This search covers 12 crystals of space group P4/nmm that contain phosphorus. It looks for a density of states near the Fermi level of 0.26 states/eV per atom, within 0.03 states/eV per atom. Each run is a PBE calculation in GPAW for a single candidate. Known values of the mean nearest-neighbour distance from earlier calculations are listed for all candidates.

\begin{tabular}{lr}
\hline
candidate & mean nearest-neighbour distance (Å) \\
\hline
KMnP & 2.616 \\
Fe2P & 2.212 \\
TaMnP & 2.428 \\
HfMnP & 2.481 \\
VMnP & 2.369 \\
ZrNiP2 & 2.465 \\
BeInP & 2.496 \\
ZrPdP2 & 2.609 \\
SrSnP & 2.678 \\
NaMnP & 2.506 \\
LiNiP & 2.372 \\
MnCrP & 2.304 \\
\hline
\end{tabular}

For crystals of space group P4/nmm that contain phosphorus, earlier results link the mean nearest-neighbour distance to the density of states near the Fermi level. A larger mean nearest-neighbour distance mostly means a lower density of states near the Fermi level. Candidates are chosen accordingly.

1. The first candidate is VMnP. Its density of states near the Fermi level comes out as 0.78 states/eV per atom.
2. Too high. The next pick is SrSnP, whose mean nearest-neighbour distance is larger, at 2.678 Å. It gives 0.28 states/eV per atom.

This crystal is the one sought. The search ends after two runs.